I wanted to find, among 13 crystals that contain phosphorus, one with an elastic constant C33 of 88.14 GPa give or take 9.00 GPa. Each candidate was calculated in turn with LDA in SIESTA. For each candidate, the volume per atom is known from earlier calculations and is shown below.

| candidate | volume per atom (Å³) |
|---|---|
| AlIn2Sb2P (I-4m2) | 29.120 |
| Zn2PI (P3m1) | 24.203 |
| LiIn3P2Te2 (P-4m2) | 27.811 |
| AlInP2 (P3m1) | 22.569 |
| Mg2HgAsP (P3m1) | 20.163 |
| BaInP (P6_3/mmc) | 27.849 |
| Al2PN (R3m) | 14.707 |
| NaCaP (P-62m) | 21.338 |
| B2PN (R3m) | 8.600 |
| Mg2ZnAsP (P3m1) | 18.575 |
| WPI (P-6m2) | 19.639 |
| In3CuP2Te2 (P-4m2) | 26.968 |
| AlBP2 (P-4m2) | 15.600 |

In earlier results for crystals that contain phosphorus, the ones with a larger volume per atom mostly had a lower elastic constant C33, which is what I used here.

1. For LiIn3P2Te2, my first candidate, the elastic constant C33 is 56.76 GPa.
2. The value is too low, so In3CuP2Te2 is tried next for its smaller volume per atom of 26.968 Å³. It gives 86.26 GPa.

That matches 88.14 GPa, so this is the crystal I was after, found in two runs.